Question: at which strain along [010] under uniaxial stress does the minimum direct gap of Si2N2O (Cmc2_1) reach 4.883 eV, within 0.004 eV? Calculations with PBEsol in VASP answer it. Runs are possible only at 0, +1, +2 and +3 %.

First run at 0 %: 4.936 eV. Because the first run already sits at the end of the available range and its result is too high, the search continues on the one remaining side with +1 %, which yields 4.912 eV. A straight line through the last two runs reaches the target at about +2.2 %. The nearest available setting, +2 %, gives 4.885 eV. This is within tolerance of the target, so the search ends.